The aim is to find the biaxial strain in the (001) plane at which TaW2Mo (P2/m) has a density of 16.231 g/cm³ to within 0.020 g/cm³. Each run is a MACE-MPA-0 calculation in MACE. Runs are restricted to 0, +0.75, +1.5 and +2.25 %, with no intermediate settings possible.

A first calculation at +0.75 % returns 16.110 g/cm³. The search moves to 0 %, because the value is too low and stretching a crystal usually lowers its density. The result there is 16.230 g/cm³. This is within the tolerance, so the search ends after two runs.